### Finding the biaxial strain in the (100) plane that gives GaInCuAgSe4 (I-4) a target mean nearest-neighbour distance

The question is which biaxial strain in the (100) plane gives GaInCuAgSe4 (I-4) a mean nearest-neighbour distance of 2.4546 Å, within 0.0008 Å. Runs at several settings with PBEsol in GPAW answer it. For reference, the available settings are 0, +1, +2 and +3 %, and no others.

The search starts at +3 %, with a result of 2.4702 Å.

So far the result is too high, and stretching a crystal usually moves its atoms apart. The search therefore continues with +1 %, and the value becomes 2.4593 Å.

A linear estimate based on the two most recent runs points to about +0.1 %. Running at the nearest setting, 0 %, gives 2.4541 Å.

The result meets the target within the tolerance, which ends the search after three runs.